Which of 13 crystals of space group Cm that contain arsenic has a bulk modulus of 48 GPa, within 4 GPa? The bulk modulus is calculated with PET-MAD-S 1.6 in UPET, one candidate at a time.

Before the search, we gather the mean nearest-neighbour distance of each candidate from earlier calculations into a table.

```
candidate     mean nearest-neighbour distance (Å)
AlBSbAs                                      2.26
Al2In3Sb4As                                  2.65
TaNbAsP                                      2.55
AlGa2AsP2                                    2.38
TaNb3As2N2                                   2.35
Al2Ga5InAs8                                  2.46
AlGa5As3P3                                   2.39
Al2In4Sb3As3                                 2.61
Al2GaIn2As5                                  2.49
Al4SbAsP2                                    2.43
AlIn5AsPN4                                   2.16
Al3B5As4N4                                   1.77
Al12SbAs8P3                                  2.43
```

Since earlier results for crystals of space group Cm that contain arsenic show the bulk modulus mostly falling as the mean nearest-neighbour distance rises, we choose candidates with this in mind.

A calculation for TaNb3As2N2 comes first and yields 209 GPa.

The result is above the target. The next candidate should have a larger mean nearest-neighbour distance, so we take Al2In3Sb4As (2.65 Å) and obtain 48 GPa.

The result fits the target of 48 GPa, so this is the crystal we wanted. In all, the search took two runs.